Using HSE06 in VASP, we will search for the thickness of a film with (001) faces at which the minimum direct gap of ThGeO4 (I4_1/a) comes to 5.63 eV, allowing a deviation of 0.01 eV. As a preparation step, all crystal structures were relaxed with r2SCAN. Before you choose, check which settings are available. The calculations exist only for 5.7, 8.6, 11.5 and 14.3 Å.

To begin, a run at 11.5 Å yields 5.60 eV. Since the result is too low and a single run cannot show the direction, we try 14.3 Å next, which gives 5.63 eV. Here the result matches the target of 5.63 eV within the tolerance, and the search ends.